The task is to locate the pressure at which HfN (NiAs type) reaches a lattice parameter a of 3.1409 Å, with a tolerance of 0.0030 Å. Calculations were done with LAK in VASP. Only the following settings can be checked: 0, 5, 10 and 15 GPa.

First, at 15 GPa: 3.1070 Å. At this stage the value is too low. Given that pressure usually shortens the lattice parameters, 10 GPa is the setting to try. It returns 3.1231 Å. From the last two points, a linear estimate places the target at about 4.5 GPa. The run at 5 GPa, the closest setting, returns 3.1402 Å. This lies within tolerance of the target of 3.1409 Å, and the search ends after three runs.

All runs described above are listed below in the order they were made.

| pressure (GPa) | a (Å) |
|---|---|
| 15 | 3.1070 |
| 10 | 3.1231 |
| 5 | 3.1402 |